Among 9 crystals that contain indium, a crystal is sought with a band gap of 0.620 eV, within a tolerance of 0.080 eV. The band gap of each candidate is calculated in turn with r2SCAN+D3(BJ), using the unnamed plane-wave code. Each candidate is listed below with its mean atomic mass, which does not need to be calculated.

\begin{tabular}{lr}
\hline
candidate & mean atomic mass (u) \\
\hline
InCuSeS (Cc) & 72.3 \\
ScGaIn2N4 (I-4) & 50.0 \\
GaInO2 (P6\_3/mmc) & 54.1 \\
GaInO3 (R-3c) & 46.5 \\
Ga3InSe4 (P3m1) & 80.0 \\
GaInS3 (R3c) & 56.1 \\
In4BiSb3 (I4mm) & 129.2 \\
GaInSb2 (R3m) & 107.0 \\
Ga3InS4 (P3m1) & 56.5 \\
\hline
\end{tabular}

Among crystals that contain indium, a higher mean atomic mass has in earlier results mostly gone together with a smaller band gap. The search draws on this tendency. The search begins with Ga3InS4, whose band gap is calculated to be 1.763 eV. The result lies above the target. A candidate with a higher mean atomic mass is therefore selected, namely GaInSb2, at 107.0 u, and its calculation yields 0.000 eV. The last two results, joined by a straight line, point to a mean atomic mass of about 89.2 u. This is best matched among the remaining candidates by Ga3InSe4 (80.0 u), for which the value is 1.158 eV. The search concluded without a result after three runs. Taken together with the guiding criterion, the computed values indicate a mean atomic mass between 80.0 u and 107.0 u for the sought crystal, but no untried candidate lies within that range. Of the crystals studied, Ga3InSe4 came nearest, with 1.158 eV.